## Which of the crystals that contain silicon has the wanted elastic constant C12

Here is a search problem. Which of these 12 crystals that contain silicon has an elastic constant C12 of 55.18 GPa to within 4.00 GPa? We answer it with SevenNet at the SevenNet-0 level, one candidate after another. Here is the volume per atom of each candidate, taken from earlier calculations.

| candidate | volume per atom (Å³) |
|---|---|
| SnSiO4 (I4_1/amd) | 11.08 |
| Si9Sn (I-4) | 21.48 |
| Zr3Ni2RuSi3 (P3m1) | 17.35 |
| Li2CdSi (Heusler) | 15.87 |
| ZnSiO3 (R-3) | 9.36 |
| Si4GeSnC4 (R3m) | 13.39 |
| HfSi3C4 (P3m1) | 11.68 |
| TiSiO4 (P-42_1m) | 9.32 |
| Y2Si3P4O3 (P-42_1m) | 18.42 |
| SiGe (wurtzite) | 22.07 |
| ZnCu2SiO4 (P-3m1) | 10.91 |
| Co2PtSi6 (P-3m1) | 13.98 |

Among crystals that contain silicon, a larger volume per atom has mostly gone with a lower elastic constant C12 in earlier results, which tells us where to look. The first candidate is HfSi3C4. Its elastic constant C12 comes out as 138.72 GPa. Since the result exceeds the target, the next candidate has a larger volume per atom. This is Y2Si3P4O3 (18.42 Å³), which gives 65.94 GPa. That's above the target. Next is Si9Sn, whose volume per atom is larger at 21.48 Å³, and it gives 53.27 GPa. This crystal fits the target, and the search is done.